The question is which thickness of a film with (001) faces gives TiSi2 (Cmcm) a work function of 4.499 eV, to within 0.002 eV. I answered it with r2SCAN calculations in VASP. Geometries come from an earlier relaxation with PBEsol. Runs are only available at 3.6, 5.3, 7.1 and 8.9 Å.

A first run at 3.6 Å gives 4.317 eV.

The value from the first run, at the edge of the available settings, is too low. That leaves one direction only, and 5.3 Å gives 4.494 eV.

Not far enough yet. Going further, to 8.9 Å, gives 4.569 eV.

Since the target falls between 5.3 Å and 8.9 Å, I tried 7.1 Å in between and got 4.498 eV.

Close enough to 4.499 eV, so that ends the search after four runs.